# Control of volume per atom in Si7Ge8Sn (Cm) by biaxial strain in the (100) plane

This memo describes a search for the biaxial strain in the (100) plane at which Si7Ge8Sn (Cm) has a volume per atom of 22.1 Å³, with a tolerance of 0.1 Å³. The calculations use MACE-MPA-0 in MACE 0.3.16. Calculations are available only at the following settings: -2.4, -1.2, 0, +1.2 and +2.4 %.

An initial run is made at +2.4 % and gives 23.3 Å³. With the result too high, the next setting is chosen on the side indicated by physics: stretching a crystal usually gives it more volume. The run at +1.2 % returns 22.9 Å³. A straight line through the last two runs reaches the target at about −1.2 %. The nearest available setting is −1.2 %, which gives 22.1 Å³. This meets the tolerance, and the search is complete after three runs.